This section locates, by AM05 calculations in VASP, the strain along [11-20] under uniaxial stress for which the band gap of Zn2SeS (P3m1) equals 1.385 eV within 0.008 eV. Calculations are available only at 0, +1.5, +3 and +4.5 %.

The first run, at 0 %, gives 1.548 eV. Because the first run, at the end of the range, produced a value above the target, the search continued on the only side left. The run at +1.5 % gave 1.492 eV.

Drawing a straight line through the last two results gives about +4.4 % for the target. At +4.5 %, the nearest setting available, the result is 1.382 eV. The value of 1.382 eV at +4.5 % meets the target. In total, three runs were needed.